Screening crystals that contain beryllium by band gap

The task is to find, among 11 crystals that contain beryllium, one with a band gap of 0.73 eV, to within 0.10 eV. Each candidate needs its own PBE calculation in the unnamed plane-wave code.

For each candidate we already know the mean nearest-neighbour distance from previous calculations, as the table shows.

| candidate | structure | mean nearest-neighbour distance (Å) |
|---|---|---|
| Be3CdO4 | I-42m | 1.7510 |
| ZrHfBe10 | P6/mmm | 2.2385 |
| ZnBe3O4 | Amm2 | 1.6678 |
| Be3HgSeS3 | P3m1 | 2.1802 |
| ZrBe5 | P6/mmm | 2.2497 |
| CaBe2As2 | P-3m1 | 2.4550 |
| Zn4Be4SeS7 | P3m1 | 2.2012 |
| Be3CdO4 | Amm2 | 1.6737 |
| CsBe2BO3F2 | R32 | 1.6387 |
| ZnBe3Hg2Te6 | P3m1 | 2.5575 |
| Be2SeS | P-4m2 | 2.1573 |

Past results for crystals that contain beryllium guide the search. In these crystals a larger mean nearest-neighbour distance mostly means a smaller band gap. The search begins with ZnBe3O4. The calculation yields a band gap of 3.57 eV. That is too high, so the next candidate has a larger mean nearest-neighbour distance: Zn4Be4SeS7, with 2.2012 Å. It gives 1.98 eV. The value is too high. Next is CaBe2As2, whose mean nearest-neighbour distance of 2.4550 Å is larger, and the result is 0.67 eV. That matches the target of 0.73 eV, and the search ends after three runs.